Finding the share of S replaced by P that gives ZnS (zinc blende) the wanted lattice parameter a

The target is a lattice parameter a of 5.389 Å for ZnS (zinc blende), within 0.001 Å, and the setting to be found is the share of S replaced by P. All runs use PBE+D3 in CP2K 2026.2. Only the settings 0, 6.25, 12.5 and 25 % can be used for the calculations.

At 12.5 %, the first calculation gives 5.393 Å. The result is too high. To see which way to move, a second run is made at 0 %, giving 5.389 Å. This meets the tolerance, and no further runs are needed.